## Determination of the biaxial strain in the (11-20) plane at which InCuO2 (P6_3/mmc) attains a given in-plane stress

At what biaxial strain in the (11-20) plane does the in-plane stress of InCuO2 (P6_3/mmc) come to -4.28 GPa? A result within 0.40 GPa is accepted, and each run is made with PBEsol in VASP. It is assumed that runs are possible at -1.6, -0.8, +0.8 and +1.6 % and at no other settings.

First, the calculation is carried out at +1.6 %. The result is 4.18 GPa. It is known that more stretching needs more tensile stress. With the current value too high, the setting is therefore moved to +0.8 %, and 2.12 GPa is obtained. A straight-line estimate from the last two runs gives approximately -1.69 %. The nearest possible setting, -1.6 %, is taken, and a value of -4.40 GPa results. The target of -4.28 GPa is thus met within the tolerance, and the search is complete after three runs.